This section finds the uniaxial strain along z at which W (bcc) has a volume per atom of 15.51 Å³, within 0.02 Å³. The runs use r2SCAN in the unnamed plane-wave code. Values can be obtained at -3, -2.5, -2, -1.5, -1, -0.5 and 0 %, but not in between.

A first run is made at 0 %. The result is 15.91 Å³.

The next run uses -1.5 % and gives 15.67 Å³. This choice follows from the last result, which was too high, and from the fact that stretching a crystal usually gives it more volume.

By a linear estimate from the last two runs, the target lies at about -2.50 %. The next run is at -2.5 %, the closest setting. It gives 15.51 Å³.

This is within the tolerance. The search ends here.

The following table gives every run in this section, in the order in which it was carried out.

```
strain (%)  volume per atom (Å³)
0                          15.91
-1.5                       15.67
-2.5                       15.51
```